### Searching films that contain gallium for a target band gap

This search asks which of 13 films that contain gallium has a band gap of 2.15 eV to within 0.08 eV. Candidates are calculated one by one with PBE, using VASP 6.6.1. The table below lists the mean nearest-neighbour distance of each candidate, taken from earlier calculations.

```
candidate          crystal structure                     film  mean nearest-neighbour distance (Å)
GaIn2Sb2P(010)                  Imm2                    6.7 Å                                 2.66
SrZrGaSb(010)                   Amm2                    4.2 Å                                 2.87
GaInP2(11-20)                   P3m1                    4.0 Å                                 2.36
Ga2AsP(100)                   Pmn2_1                    5.9 Å                                 2.39
Sc2Al3GaN6(100)                 C2/m                    4.5 Å                                 2.01
BaLaGaO4(100)                   I4mm                    7.9 Å                                 2.14
GaCuPCl(11-20)                   R3m                    7.7 Å                                 2.24
Al2Ga3SbN6(100)                    –  10 Å, Sb at the surface                                 1.91
Al2Ga2AsP3(11-20)                R3m                    9.8 Å                                 2.37
ScAl2GaN4(110)                  P4mm                    4.3 Å                                 2.02
Ga3In2P5(100)                   Imm2                    8.0 Å                                 2.40
Lu2Ga3Tl3(111)                     –  10 Å, Tl at the surface                                 2.95
GaIn5As6(010)                     Cm                   13.0 Å                                 2.60
```

Earlier results for films that contain gallium show that those with a larger mean nearest-neighbour distance mostly have a smaller band gap. This guides the choice of candidates.

First we calculate GaIn2Sb2P(010) and obtain 0.00 eV.

This is too low, so we go to a crystal with a smaller mean nearest-neighbour distance: Sc2Al3GaN6(100), whose mean nearest-neighbour distance is 2.01 Å. It gives 0.00 eV.

The result is below the target. Next is Al2Ga3SbN6(100), with a smaller mean nearest-neighbour distance of 1.91 Å, which gives 2.19 eV.

This is the crystal we were after, which ends the search after three runs.